Pressure as a control on the Drude plasma energy of Cr (bcc)

We ask at which pressure the Drude plasma energy of Cr (bcc) reaches 7.453 eV, within 0.010 eV, and answer this with calculations using PBEsol in VASP 6.6.1. Only the settings 0, 3, 6 and 9 GPa enter the calculations, so the answer must come from among them.

A first run at 0 GPa returns 7.358 eV. With the first run at the edge of the range and its value too low, every remaining candidate lies on one side. The search turns to 6 GPa and obtains 7.532 eV. The two most recent runs define a straight line that meets the target at about 3.3 GPa. The run at 3 GPa, the nearest available setting, gives 7.447 eV. This meets the target of 7.453 eV within the tolerance, so no further runs are needed.